The lattice parameter a of Zn4SeS3 (Cm) is to be brought to 14.26 Å, within 0.06 Å, by choice of the share of Zn replaced by Cd. Runs at several settings are calculated with PET-OMAD-S in UPET 0.3.1. No settings other than 0, 25, 50, 75 and 100 % are accessible for the runs.

A starting run at 25 % yields 14.56 Å. This lies above the target. To see which way to go, a second run is made at 0 %, which gives 14.22 Å. Since the tolerance is satisfied, the search stops at this point, after two runs. An exact 14.26 Å would be expected at about 2.9 %, as interpolated between the runs.